Which of 11 crystals of space group R3 has a formation energy of -2.2028 eV/atom, within 0.0800 eV/atom? We calculate the formation energy one candidate at a time with r2SCAN in VASP 6.6.1.

The table shows the volume per atom of every candidate, taken from earlier calculations.

```
candidate    volume per atom (Å³)
CdCuSiGeO6                 10.134
Zn2Ge2N3Cl3                14.678
Nb3AlPtW3                  16.393
MgCdSn2O6                  12.121
Sc2AlInO6                  11.073
AlIn3O6                    11.567
ScGa5N6                    11.912
InSnPS6                    20.875
GaCuSi2O6                   8.903
Ga2InN3                    12.765
Co4Se5S3                   15.209
```

The search relies on earlier results for crystals of space group R3, in which a larger volume per atom mostly comes with a higher formation energy.

First we calculate Sc2AlInO6 and obtain -3.1920 eV/atom. The last value lies below the target, so the next candidate needs a larger volume per atom. We choose Zn2Ge2N3Cl3 (14.678 Å³), which gives -0.3814 eV/atom. By linear estimate from the last two results, the target lies near a volume per atom of 12.342 Å³. The closest remaining candidate, MgCdSn2O6 at 12.121 Å³, gives -2.0000 eV/atom. A linear estimate from the last two results suggests a volume per atom of roughly 11.801 Å³. The closest remaining candidate is ScGa5N6, with 11.912 Å³, whose calculation yielded -0.8522 eV/atom. This time the rule of thumb fails: ScGa5N6 moves the result away from the target. We keep in mind that volume per atom is not all that counts and go on. We are above the target and move to a smaller volume per atom: AlIn3O6, at 11.567 Å³, yields -2.1901 eV/atom. This crystal meets the criterion, and the search closes.